The target is a band gap of 2.108 eV, with a tolerance of 0.200 eV. There are 10 crystals of space group Cm to choose from. Each band gap comes from a PBE calculation in ABINIT. Earlier calculations give the volume per atom for every candidate. They are listed here.

```
candidate	volume per atom (Å³)
InP2N3	14.888
Rb2Sn4Br5Cl5	33.652
YScGa4N6	13.107
Al2GaN3	11.004
Al2BN3	8.979
Mg3ZnSe4	26.106
Ga4SbAsP2	23.734
Ga3InO6	11.905
Sc2SiGeO7	12.259
Al3GaO6	9.989
```

Among crystals of space group Cm, a larger volume per atom usually goes with a smaller band gap. The search uses this to pick the next candidate. The first candidate is Sc2SiGeO7. Its band gap comes out as 4.410 eV. The result is above the target. The next candidate should have a larger volume per atom. That is Mg3ZnSe4, at 26.106 Å³, which gives 1.996 eV. The search is complete after two runs. This crystal meets the target.